**Adjusting biaxial strain in the (10-10) plane to reach a target strain normal to the plane in Ga6As5P (P3m1)**

To find the biaxial strain in the (10-10) plane that gives Ga6As5P (P3m1) a strain normal to the plane of 0.8 % (within 0.2 %), we ran a series of PET-OMAD-S+D3(BJ) calculations in UPET 0.3.1. Only the settings -2.4, -1.2, +1.2 and +2.4 % can be used here, so any value in between has to be judged from these runs.

Starting at -2.4 %, we obtain 1.7 %.
The current value is too high, and a crystal that is stretched in a plane usually gets thinner across it. This points to -1.2 % as the next setting. The run gives 0.8 %.
This is acceptably close to the target of 0.8 %, so the search is complete.